### Searching crystals that contain boron for a target volume per atom

Which of these 12 crystals that contain boron has a volume per atom of 17.39 Å³, give or take 0.40 Å³? We go through them one by one, computing the volume per atom with TPSS in VASP. The table below gives the mean atomic mass, which we already have for each candidate.

| candidate | mean atomic mass (u) |
|---|---|
| GaBSb2 (R3m) | 81.01 |
| B6Sb5As (P3m1) | 62.38 |
| LuYB4C4 (P4/m) | 35.52 |
| Al3BN4 (P-43m) | 18.47 |
| AlB3P4 (P-43m) | 22.91 |
| AlBN2 (P-4m2) | 16.45 |
| Ti3AlB (Pm-3m) | 36.28 |
| GaBPN (P3m1) | 31.38 |
| AlB2AsP2 (P3m1) | 30.91 |
| BN (zinc blende) | 12.41 |
| AlBN2 (Pca2_1) | 16.45 |
| InBN2 (R3m) | 38.41 |

So, going by earlier results for crystals that contain boron, a higher mean atomic mass mostly means a larger volume per atom, and that is how the candidate is chosen.

We start with BN, and its volume per atom comes out as 5.96 Å³. Since that is too low, B6Sb5As, with a higher mean atomic mass of 62.38 u, is next. Result: 17.58 Å³. So this is the crystal we were looking for.